Using GPAW at the PBE+D3(BJ) level, we search for the biaxial strain in the (0001) plane at which VWMo2Se8 (P-6m2) attains a volume per atom of 19.91 Å³, to within 0.02 Å³. No settings other than 0, +0.5, +1 and +1.5 % were included in the calculations.

At 0 %, the first run returns 19.58 Å³. The present value is too low. Because stretching a crystal usually gives it more volume, the appropriate next setting is +0.5 %, and this yields 19.76 Å³.

From a linear estimate through the last two points, the target should lie at roughly +0.92 %. At +1 %, the closest available setting, we obtain 19.91 Å³. As this matches 19.91 Å³ within the tolerance, the procedure is complete after three runs.